This search goes through 15 crystals of space group Pmmn for a formation energy of -1.8864 eV/atom, within 0.1000 eV/atom. PBE calculations in CP2K 2026.2 treat one candidate at a time.

Below is the mean nearest-neighbour distance for each candidate, as found in earlier calculations.

```
candidate,mean nearest-neighbour distance (Å)
HfTaN2,2.22
Nb2O5,1.87
TaNbC2,2.22
CsNa2BO3,1.92
HfTiC2,2.21
ZrVN2,2.15
PtIr3,2.71
NiSi,2.35
GaSb,2.90
TaNbN2,2.19
Ag3Sn,2.99
Pd4SiGe,2.51
CaTi2O5,1.90
CaCdF4,2.38
ZrTiNb2Si4,2.61
```

In earlier results for crystals of space group Pmmn, mean nearest-neighbour distance and formation energy mostly rise together. A candidate with a larger mean nearest-neighbour distance is therefore expected to have a higher formation energy.

Starting with NiSi gives -0.4286 eV/atom.

Too high. Next comes CaTi2O5, with a smaller mean nearest-neighbour distance of 1.90 Å. Result: -3.1256 eV/atom.

A linear estimate from the last two results gives a mean nearest-neighbour distance of about 2.11 Å. The closest remaining candidate is ZrVN2, with 2.15 Å. It gives -1.3654 eV/atom.

The result exceeds the target, so a crystal with a smaller mean nearest-neighbour distance follows. CsNa2BO3, with 1.92 Å, gives -1.9060 eV/atom.

That matches -1.8864 eV/atom within the tolerance. The search stops after four runs.